Here we search for the share of In replaced by Ga that brings the lattice parameter a of Y2Sc2In3N7 (Imm2) to 3.233 Å within 0.010 Å, using PBEsol in the unnamed code. The available settings are 0, 33.3, 66.7 and 100 %, and no others can be used for a run.

We begin with 100 %, which gives 3.157 Å.

With the first run at one end of the range giving too low a value, the search can only continue toward the other end. The next step is 33.3 %, which yields 3.264 Å.

Fitting a straight line through the last two results gives about 53 %. The next run is at 66.7 %, as close as we can get, and it gives 3.199 Å.

The target of 3.233 Å falls between the results for 33.3 % and 66.7 %, but both miss it by more than the tolerance. Of the two, 33.3 % is closer, giving 3.264 Å. Interpolating linearly between them, we would reach 3.233 Å at about 49 %.

The table below lists every run described above, in the order in which it was made.

<table>
<tr><th>share replaced (%)</th><th>a (Å)</th></tr>
<tr><td>100</td><td>3.157</td></tr>
<tr><td>33.3</td><td>3.264</td></tr>
<tr><td>66.7</td><td>3.199</td></tr>
</table>